Using UPET with PET-OMAD-S, we determined which share of Ag replaced by K brings the bulk modulus of AgCl (rock salt) to 26.0 GPa, allowing a deviation of 2.0 GPa. Runs are available at 0, 25, 75 and 100 % and at no other settings.

The first run, at 100 %, gives 17.9 GPa. Since the first run was made at an extreme setting and the value obtained was too low, the remaining settings all lie on one side. Of these, 25 % is the next, and it gives 42.5 GPa. From the last two runs, a linear estimate puts the target at approximately 75 %. At 75 %, the closest available setting, the value is 26.8 GPa. This meets the target within the tolerance, and the search is therefore complete.